Among 12 crystals that contain iron, one with a longitudinal speed of sound of 6.3 km/s within 0.1 km/s is sought. Candidates are calculated one after another using PBE in CP2K. From earlier calculations, the candidates have the following values of volume per atom.

| candidate | structure | volume per atom (Å³) |
|---|---|---|
| FeCo2Si | Heusler | 11.17 |
| FeSe2 | Pnnm | 16.93 |
| Al2Fe | I4/mmm | 12.78 |
| FeCo | CsCl type | 11.56 |
| FeRu | P4/mmm | 12.26 |
| FeSeS | P2_12_12 | 15.39 |
| TiFe | CsCl type | 12.94 |
| FeP2 | Pnnm | 12.79 |
| FeRu2Sn | Heusler | 15.39 |
| TaFeSb | half-Heusler | 17.72 |
| FeSi2 | P4/mmm | 12.54 |
| FeAs2 | Pnnm | 15.48 |

The choice of candidates rests on a trend seen in earlier results for crystals that contain iron, where a larger volume per atom mostly comes with a lower longitudinal speed of sound. The first candidate is FeSi2, with a longitudinal speed of sound of 8.4 km/s. This is too high, so a crystal with a larger volume per atom is taken next: FeSe2, whose volume per atom is 16.93 Å³. It gives 5.8 km/s. A linear estimate from the last two results puts the target near a volume per atom of 16.09 Å³. The nearest remaining candidate is FeAs2, at 15.48 Å³, which yields 6.2 km/s. The calculation for FeAs2 gives 6.2 km/s, which meets the target of 6.3 km/s. The search required three runs.